Target: minimum direct gap of 2.0 eV, within 0.1 eV, among 13 crystals that contain tellurium. Method revTPSS, program VASP, one candidate per run. Prior to these calculations, all structures had been relaxed with PBE.

Already available for all candidates is the mean atomic mass:

| candidate | mean atomic mass (u) |
|---|---|
| Li2GeTeO6 (R3) | 31.01 |
| Ba3ZnP2Te (P4/mmm) | 95.27 |
| Cd3TeSeS (Imm2) | 95.98 |
| Cd6Te2SeS3 (P31m) | 92.07 |
| Cd2TeSe (P-4m2) | 107.85 |
| ZnCdTe2 (R3m) | 108.25 |
| CdPbTeSe (R3m) | 131.55 |
| Li2SnTeO6 (R3) | 35.62 |
| LiInTe2 (I-42d) | 94.24 |
| Tl2BiSbTe4 (C2/m) | 156.24 |
| Pb2TeSe (P-4m2) | 155.24 |
| Cd5Te3Se2 (Cm) | 110.28 |
| Li2ZrTeO6 (R3) | 32.87 |

For crystals that contain tellurium, a higher mean atomic mass has mostly been found together with a smaller minimum direct gap in earlier results. The next candidate was selected on this basis. Starting with CdPbTeSe, a minimum direct gap of 0.9 eV is obtained. This is too low, so a crystal with a lower mean atomic mass is taken next: LiInTe2, with 94.24 u. It gives 1.6 eV. Too low. Next is Cd6Te2SeS3, whose mean atomic mass is lower (92.07 u). Result: 0.5 eV. Cd6Te2SeS3 does not follow the rule of thumb: its result moved away from the target. Factors besides the mean atomic mass matter. Search continued. Since the result is too low, Li2GeTeO6 follows, its mean atomic mass being lower at 31.01 u. It gives 2.0 eV. With this result the search ends, since this crystal is the one being looked for.